This study searches for the pressure that brings the volume per atom of BaInP (I4_1md) to 27.8 Å³, to within 0.1 Å³, using PET-OMAD-S calculations in UPET. Only the settings 0, 1.5, 3 and 4.5 GPa were available for the runs.

We start at 3 GPa, where the calculation yields 27.0 Å³. At this point the result is too low. It is known that pressure lowers the volume per atom. This points the search toward 0 GPa, where the value is 28.8 Å³.

According to a straight line through the previous two runs, the target lies at about 1.7 GPa. At 1.5 GPa, the setting closest to this, the calculation gives 27.8 Å³. That value is close enough to the target of 27.8 Å³, and no further runs are needed.